**Memo: strain along [0001] under uniaxial stress needed to reach a target static permittivity for Mg2ZnO3 (P-3m1)**

Target: a static permittivity of 16.51 for Mg2ZnO3 (P-3m1), within 0.09. The setting varied is strain along [0001] under uniaxial stress, and the static permittivity is calculated with PBE using VASP 6.6.1. Runs are available only at 0, +1, +2 and +3 %.

The first run, at 0 %, gives 15.43. Too low at the extreme setting means every candidate left lies on one side of it. The next run uses +1 % and returns 15.96. Drawing a straight line through the last two results puts the target near +2.0 %. At +2 %, the nearest setting available, the result is 16.55. Since this is within tolerance, the search ends after three runs.